## WMoS4 (P-6m2): which strain along [1-100] under uniaxial stress gave the band gap we were after

We wanted to find the strain along [1-100] under uniaxial stress at which WMoS4 (P-6m2) had a band gap of 1.241 eV, give or take 0.007 eV. For that we ran GLLB-SC in GPAW. All the crystal structures had been relaxed beforehand with PBE+D3(BJ), and those were the structures the calculations used. Only the settings -2, -1, 0, +1 and +2 % are admissible for the calculations.

We started at −2 % and got 1.279 eV. That first run, at the outermost setting, gave a value that was too high. Nothing lay past it, so we went the other way to 0 %, and the result was 1.257 eV. Going by a straight line through the two latest results, the target sat at roughly +1.5 %. The closest setting on offer was +1 %, which came out at 1.238 eV. So we had hit the target within the tolerance and stopped.

The table below lists every run described above, in the order they were made.

```
strain (%)  band gap (eV)
−2                  1.279
0                   1.257
1                   1.238
```